**Matching a wanted longitudinal speed of sound within crystals of space group P4/mmm**

The longitudinal speed of sound of 11 crystals of space group P4/mmm is to be calculated with PBEsol in VASP 6.6.1, one candidate at a time, until one meets 4.33 km/s within 0.10 km/s.

Earlier calculations provide the mean nearest-neighbour distance for every candidate, as summarised below.

| candidate | mean nearest-neighbour distance (Å) |
|---|---|
| K2PtBr4 | 2.70 |
| CaSnSe2 | 2.96 |
| Hf3Pd5 | 2.75 |
| NbAlIr2 | 2.63 |
| Ba2ZrPbO6 | 2.27 |
| Nb3AlCu2 | 2.74 |
| CsGeBrCl2 | 2.85 |
| CaPb | 3.38 |
| KLaSn2O6 | 2.19 |
| ZnAlRh2 | 2.57 |
| Ti2Al5Co | 2.67 |

Since earlier results for crystals of space group P4/mmm show a larger mean nearest-neighbour distance mostly accompanying a lower longitudinal speed of sound, the search among them relied on this tendency.

We begin with Ba2ZrPbO6, which gives 5.84 km/s. To bring the result down, we choose a crystal with a larger mean nearest-neighbour distance, NbAlIr2 at 2.63 Å, which gives 5.61 km/s. This is too high, so a crystal with a larger mean nearest-neighbour distance comes next: CsGeBrCl2, whose mean nearest-neighbour distance is 2.85 Å. It gives 3.57 km/s. Following a linear estimate of about 2.77 Å for the mean nearest-neighbour distance, we choose Hf3Pd5, the closest remaining candidate at 2.75 Å, and obtain 4.39 km/s. That places it within the tolerance, and the search concludes after four runs.